Candidates among crystals of space group I-4m2 that contain antimony for a specified Young's modulus

This brief looks among 12 crystals of space group I-4m2 that contain antimony for one with a Young's modulus of 113.25 GPa, with a tolerance of 2.00 GPa. Runs use PET-OMat-S in UPET, one candidate at a time.

Known volumes per atom from earlier calculations, one per candidate:

```
candidate	volume per atom (Å³)
In5SbAs4	30.991
AlIn2Sb3	34.280
Ga2InSbP2	25.653
MnCoSb	16.383
GaIn2SbAs2	29.791
Al3Sb2P	26.780
Al2GaSbAs2	25.788
Ga2InSbN2	18.447
AlGa2SbP2	23.645
Ga2TlSb3	32.912
Ga2InSbAs2	27.793
AlGa2Sb3	30.089
```

Within crystals of space group I-4m2 that contain antimony, earlier results link a larger volume per atom to a lower Young's modulus in most cases. I let this steer the search. I start with Ga2TlSb3, which gives 50.53 GPa. Below the target, so the next candidate should have a smaller volume per atom. MnCoSb, at 16.383 Å³, gives 114.31 GPa. MnCoSb gives 114.31 GPa, close enough to 113.25 GPa. That took two runs in all.